**Tuning the band gap of SnO2 (rutile) through the biaxial strain in the (100) plane**

The aim of this part of the work was to locate the biaxial strain in the (100) plane for which the band gap of SnO2 (rutile) equals 2.515 eV within a tolerance of 0.020 eV. The calculations were carried out with G0W0@PBEsol in VASP. All calculations were performed on structures that had previously been relaxed with r2SCAN. Since runs are possible only at -0.75, 0, +0.75 and +1.5 %, the answer is restricted to these values.

The first calculation, at -0.75 %, gives 2.631 eV.

With the first run at the edge of the range giving too high a value, the search could continue in one direction only, and the run at 0 % then gave 2.514 eV.

The result is thus within the tolerance, and the search concluded after two runs in total.